The search looks for the biaxial strain in the (001) plane that brings the minimum direct gap of Ga4TeSe3 (P2/m) to 0.35 eV within 0.04 eV, using r2SCAN+D3(BJ) calculations in GPAW 26.7.0. Each run must use one of the following settings: 0, +1.5, +3 and +4.5 %.

Starting at +1.5 %, the result is 0.85 eV. The result lies above the target, and a single run gives no direction. The run at +4.5 % gives 0.32 eV. With this result inside the tolerance, the search for 0.35 eV is complete.